Finding the pressure that gives ZrAl2PbO6 (P4/mmm) a chosen lattice parameter c

At which pressure does the lattice parameter c of ZrAl2PbO6 (P4/mmm) come to 7.36 Å, within 0.01 Å? We determine this with PBEsol in VASP 6.6.1. The available settings are 0, 4, 8, 12 and 16 GPa, and no others.

We start at 0 GPa and obtain 7.45 Å.

The current result is too high. It is known that pressure usually shortens the lattice parameters. The search accordingly steps to 8 GPa, where the value becomes 7.36 Å.

With this value inside the tolerance, no further run is needed.